A crystal with a set effective electron mass among crystals of space group P3m1

Looking among 10 crystals of space group P3m1 for an effective electron mass of 0.345 mₑ within 0.020 mₑ. Effective electron mass is calculated for one candidate at a time, with PBE in SIESTA. Each candidate already has a calculated band gap, listed below.

```
candidate,band gap (eV)
BaSrCaMgGe2O8,3.608
Mg6TeSeS4,1.295
Zn5CdO6,0.302
MgZn5O6,1.147
Mg3Zn5O8,1.339
Zn5GeO6,0.452
BaSrCaMgSi2O8,4.740
BaSrCaMgSn2O8,2.074
MgBe3O4,4.561
YGa2B3N6,0.974
```

For crystals of space group P3m1, earlier results link a larger band gap mostly to a larger effective electron mass, which guides the next choice.

1. First candidate: BaSrCaMgGe2O8, effective electron mass 0.384 mₑ.
2. This is too high, so a crystal with a smaller band gap is taken next: Mg3Zn5O8, whose band gap is 1.339 eV. It gives 0.255 mₑ.
3. The result is too low, so BaSrCaMgSn2O8 follows, its band gap larger at 2.074 eV. Result 0.357 mₑ.

It is within tolerance, so this is the crystal sought.